Out of 8 crystals of space group Pa-3, one with a Debye temperature of 227.82 K is wanted, within 20.00 K. The Debye temperature of each candidate is calculated separately, with SevenNet-0 in SevenNet. The following table gives the volume per atom of the candidates, based on earlier calculations.

| candidate | volume per atom (Å³) |
|---|---|
| PtAs2 | 18.54 |
| RuO2 | 9.79 |
| NiAs2 | 16.19 |
| PdSe2 | 20.27 |
| TiO2 | 9.68 |
| PdTe2 | 24.97 |
| IrO2 | 10.01 |
| PdAs2 | 18.87 |

For crystals of space group Pa-3, earlier results indicate that the Debye temperature is mostly lower where the volume per atom is larger. The choice of candidates follows this trend.

1. First, TiO2 is calculated, giving 728.45 K.
2. This is too high, so the next candidate has a larger volume per atom: PdSe2, whose volume per atom is 20.27 Å³. It gives 107.93 K.
3. A straight line through the last two results puts the target at a volume per atom of about 18.22 Å³. Of the candidates left, PtAs2 comes nearest, at 18.54 Å³, and it gives 204.32 K.
4. This is too low, so the next candidate has a smaller volume per atom: NiAs2, whose volume per atom is 16.19 Å³. It gives 241.32 K.

That value is close enough to 227.82 K, so this crystal is the one sought, found after four runs.